Which of 11 crystals of four elements reaches a formation energy of -0.819 eV/atom, within 0.070 eV/atom? We answer this with SevenNet-0 in SevenNet 0.13.0, calculating one candidate at a time.

Below, we list the mean atomic mass that is already known for each candidate.

\begin{tabular}{lrr}
\hline
candidate & structure & mean atomic mass (u) \\
\hline
HfTa2NbMo4 & P4/mmm & 127.1 \\
Ce2InRuO6 & P4/mmm & 59.2 \\
MgGa4CdO8 & F-43m & 38.8 \\
ScInSi2O7 & C2 & 29.8 \\
SiGeSn2O8 & P1 & 38.8 \\
YRu2ReSi2 & Cmmm & 88.9 \\
HfTiGe2O6 & I4mm & 46.8 \\
Ba2IrBiO6 & Fm-3m & 77.2 \\
Al2CoPtRu2 & P4mm & 85.0 \\
Cd2CuGeO4 & Cm & 53.1 \\
Bi4SbIO4 & C2/m & 114.9 \\
\hline
\end{tabular}

For crystals of four elements, earlier results link a higher mean atomic mass to a higher formation energy in most cases, and the choice of the next candidate follows this trend. For Ba2IrBiO6, the first candidate, the calculation yields -1.750 eV/atom. That is too low, so the next candidate has a higher mean atomic mass: HfTa2NbMo4, at 127.1 u. It gives -0.256 eV/atom. A linear estimate through the last two results gives a mean atomic mass of about 108.3 u for the target. Bi4SbIO4, at 114.9 u, comes closest among those left and yields -0.837 eV/atom. This is the crystal the search looks for, so the search stops.